We look for the biaxial strain in the (11-20) plane that gives Zn (hcp) a Fermi velocity of 13.6 ×10⁵ m/s, within 0.1 ×10⁵ m/s. Each run is a PBEsol calculation in the unnamed code. Runs were possible at a fixed set of settings only. These were 0, +1.5, +3 and +4.5 %.

At 0 %, the calculation gives 14.6 ×10⁵ m/s.
The first run sat at one end of the range of settings, and its value was too high. That leaves only settings on one side. The next run uses +1.5 %. It gives 14.3 ×10⁵ m/s.
A straight line through the last two runs hits the target at about +5.0 %. The nearest available setting is +4.5 %. It gives 12.9 ×10⁵ m/s.
Fitting a straight line to the last two runs gives about +3.0 %. So the next run is at +3 %. It gives 13.6 ×10⁵ m/s.
This is close enough to the target of 13.6 ×10⁵ m/s. The search stops after four runs.